The aim was to find the strain along [100] under uniaxial stress at which the density of Mn2PBr (Cm) came to 4.56 g/cm³, within 0.01 g/cm³. The runs used PBE in GPAW. Only a fixed set of settings was available for the simulations: -2, -1, 0, +1 and +2 %.

The first run, at 0 %, gave 4.60 g/cm³.

The value so far was too high. Since stretching a crystal usually lowers its density, the next run used +2 %, which gave 4.56 g/cm³. This result fell within the tolerance, so no further runs were needed. In all, the search took two runs.